At which biaxial strain in the (001) plane does the volume per atom of GaInP2 (P-4m2) reach 24.105 Å³, within 0.050 Å³? Calculations with LAK in VASP answer this. The available settings are limited to -1.5, 0, +1.5 and +3 %.

The first run, at 0 %, gives 23.745 Å³.

So far the value is too low. It is known that stretching a crystal usually gives it more volume. This points to +1.5 % as the next setting. The result is 24.089 Å³. This is within the tolerance. The search ends.